CoAg (WC type): net spin moment per atom controlled by share of Ag replaced by Cu

We look for the share of Ag replaced by Cu that brings the net spin moment per atom of CoAg (WC type) to 0.69 μB, within 0.01 μB, using LDA calculations in VASP 6.6.1. Runs are possible only at the following settings: 0, 25, 50, 75 and 100 %.

A first run at 50 % yields 0.76 μB. The value is above the target, but one run cannot show the direction. At 25 % the result is 0.78 μB. The change moved away from the target, so the next run is on the other side, at 75 %. It gives 0.69 μB. That is within the tolerance. The search stops here, after three runs.